Finding the biaxial strain in the (001) plane that gives Ga2AsP (P-4m2) a chosen volume per atom

At what biaxial strain in the (001) plane does the volume per atom of Ga2AsP (P-4m2) reach 23.388 Å³, within 0.030 Å³? We answer this with calculations using GFN1-xTB in tblite. Only the following settings are available for runs: 0, +1, +2 and +3 %.

A first calculation at +2 % yields 23.629 Å³. Our current result is too high. We know that stretching a crystal usually gives it more volume, and this tells us to move to 0 %. There the value is 23.177 Å³. If the value changes linearly, the target lies at about +0.9 %. So we take +1 %, the nearest setting, and find 23.407 Å³. The value falls within the tolerance, so no further runs are needed. In all, the search took three runs.

The runs discussed so far are summarised below, in the sequence in which they were performed.

| strain (%) | volume per atom (Å³) |
|---|---|
| 2 | 23.629 |
| 0 | 23.177 |
| 1 | 23.407 |